## Screening crystals with the fluorite structure by elastic constant C12

Our target is an elastic constant C12 of 61 GPa, with a tolerance of 4 GPa, somewhere among 13 crystals with the fluorite structure. We calculate the candidates one by one with r2SCAN in VASP. The following table gives the formation energy for each candidate, as obtained in earlier calculations.

```
candidate  formation energy (eV/atom)
CoGe2                          -0.038
ZrS2                           -1.514
IrSi2                          -0.538
NiCu2                           0.479
BaCl2                          -2.936
CdF2                           -2.494
CaF2                           -4.261
PbF2                           -2.586
NiSi2                          -0.347
ScH2                           -0.753
NiGe2                          -0.120
TiO2                           -3.095
HgF2                           -1.609
```

In earlier results for crystals with the fluorite structure, the elastic constant C12 has mostly been higher where the formation energy is higher, so the formation energy serves as a guide for picking candidates.

1. The first candidate is NiSi2, and its elastic constant C12 comes out as 141 GPa.
2. Too high, so we choose a lower formation energy. The next candidate is BaCl2 (-2.936 eV/atom), which gives 21 GPa.
3. A linear estimate based on the last two results points to a formation energy of about -2.073 eV/atom. The nearest candidate still available is CdF2, with -2.494 eV/atom. It gives 77 GPa.
4. Drawing a straight line through the last two results, we expect the target near a formation energy of -2.620 eV/atom. The closest remaining candidate is PbF2 at -2.586 eV/atom, which gives 61 GPa.

Its result is within the tolerance, so the search stops here with this crystal as the answer.